**Finding the thickness of a film with (001) faces that gives Al2O3 (C2/m) a chosen mean nearest-neighbour distance**

The aim here is to find the thickness of a film with (001) faces that gives Al2O3 (C2/m) a mean nearest-neighbour distance of 1.767 Å, within 0.001 Å. All runs use r2SCAN, in the unnamed code. The available runs are limited to 5.5, 11, 16.5 and 22 Å.

The first run, at 22 Å, gives 1.772 Å. Too high a result at the end of the range leaves only one direction open. The first run gave such a result. The next run therefore uses 16.5 Å. It yields 1.767 Å. That is within the tolerance, so no further run is needed.